**Band gap of Zn3HgTeS3 (Cm) and the strain along [001] under uniaxial stress required for a given value**

Which strain along [001] under uniaxial stress gives Zn3HgTeS3 (Cm) a band gap of 0.465 eV, to a tolerance of 0.007 eV? Runs with r2SCAN in the unnamed plane-wave code settle the question. Results can be obtained at -1.5, -0.75, 0, +0.75 and +1.5 % and at no other setting.

The initial run is made at 0 % and gives 0.429 eV.

The result lies below the target. To learn which way to go, a second calculation is made at -0.75 %, giving 0.466 eV.

This falls within the tolerance of the target, so the search ends.

The runs, interpolated, put exactly 0.465 eV at a setting of about -0.730 %.